**Searching crystals that contain hafnium for a target degree of spin polarisation near the Fermi level**

Which of 13 crystals that contain hafnium has a degree of spin polarisation near the Fermi level of 93 %, within 2 %? The degree of spin polarisation near the Fermi level is calculated with PBE+D3(BJ) in GPAW, one candidate at a time.

Earlier calculations provide the volume per atom for every candidate, as listed in the table.

```json
[
  {"candidate": "Hf2VS6 (C2/m)", "volume per atom (Å³)": 19.97},
  {"candidate": "Hf2VSe2S4 (Cm)", "volume per atom (Å³)": 20.70},
  {"candidate": "HfTaVSe6 (R3)", "volume per atom (Å³)": 21.58},
  {"candidate": "HfVSe4 (P2/m)", "volume per atom (Å³)": 21.46},
  {"candidate": "HfVPtTe6 (P3m1)", "volume per atom (Å³)": 25.90},
  {"candidate": "HfTaVTe6 (P3m1)", "volume per atom (Å³)": 25.69},
  {"candidate": "HfVSe4 (C2/m)", "volume per atom (Å³)": 21.68},
  {"candidate": "HfVPtSe6 (P3m1)", "volume per atom (Å³)": 21.37},
  {"candidate": "ZrHfVTe6 (P3m1)", "volume per atom (Å³)": 26.63},
  {"candidate": "Hf2VTe3Se3 (P3m1)", "volume per atom (Å³)": 24.79},
  {"candidate": "HfVS4 (P2/m)", "volume per atom (Å³)": 18.86},
  {"candidate": "Hf2VSe6 (C2/m)", "volume per atom (Å³)": 22.51},
  {"candidate": "HfVSnTe6 (P3m1)", "volume per atom (Å³)": 27.84}
]
```

Since earlier results for crystals that contain hafnium show that those with a larger volume per atom mostly have a lower degree of spin polarisation near the Fermi level, the volume per atom of each candidate offered a guide to where its degree of spin polarisation near the Fermi level would lie.

1. The first candidate is Hf2VSe6, and its degree of spin polarisation near the Fermi level comes out as 76 %.
2. This is too low, so a crystal with a smaller volume per atom is next: Hf2VS6, whose volume per atom is 19.97 Å³. It gives 94 %.

This matches the target of 93 %, so the search stops with this crystal.